## Search for the pressure that gives BaTiO3 (R3m) a target mean nearest-neighbour distance

The question is at which pressure the mean nearest-neighbour distance of BaTiO3 (R3m) reaches 2.067 Å, within 0.001 Å. Calculations with PW91 in SIESTA answer it. Only the settings 0, 2.5, 5 and 7.5 GPa are available for runs.

A first run at 0 GPa gives 2.063 Å.

The first run used a setting at one end of the range. Its result was too low. Only settings on one side now remain. The next run uses 5 GPa. It gives 2.071 Å.

The last two results define a straight line. It meets the target near 2.5 GPa. The next run is at 2.5 GPa, the nearest available setting, and gives 2.067 Å.

This value is within the tolerance around the target of 2.067 Å. The search is complete after three runs.